At which share of Te replaced by S does the volume per atom of Bi2Sb2Te3Se3 (Cm) reach 25.758 Å³, within 0.200 Å³? I answer this with PBE+D3(BJ) calculations in VASP. Available settings: 0, 33.3, 66.7 and 100 %. Calculations at other settings are not possible.

Run one, at 66.7 %: 27.325 Å³. That is too high, and one run does not show which way to go, so I try 33.3 %. It gives 28.726 Å³. Wrong direction. I switch to 100 % on the other side and get 25.834 Å³. This meets the target within the tolerance, which ends the search after three runs.